### A target minimum direct gap among crystals that contain oxygen

The question is which of 8 crystals that contain oxygen reaches a minimum direct gap of 1.270 eV, to within 0.090 eV. Each candidate is calculated in turn using HSE03 in the unnamed code. The crystal structures had been relaxed with PBE+D3(BJ) before these calculations.

Below, the table lists the mean atomic mass of each candidate, which is already known.

```
candidate          mean atomic mass (u)
Ta2Mo2O11 (R-3m)                   48.7
V2O5 (Pmmn)                        26.0
LaBiSe2O (P4/nmm)                 104.4
NiO2 (P-3m1)                       30.2
LaBiTe2O (P4/nmm)                 123.8
Bi4S3O3 (C2)                       98.0
Bi4Se3O3 (C2)                     112.1
LaBiS2O (P4/nmm)                   85.6
```

Among crystals that contain oxygen, a higher mean atomic mass has mostly come with a smaller minimum direct gap in earlier results. The search used this to decide which candidate to try.

The first calculation, for Ta2Mo2O11, gives 3.749 eV.

The result is above the target, so we choose a crystal with a higher mean atomic mass, namely Bi4Se3O3 (112.1 u). It gives 1.226 eV.

The result matches the target of 1.270 eV within the tolerance, so this crystal is the one sought.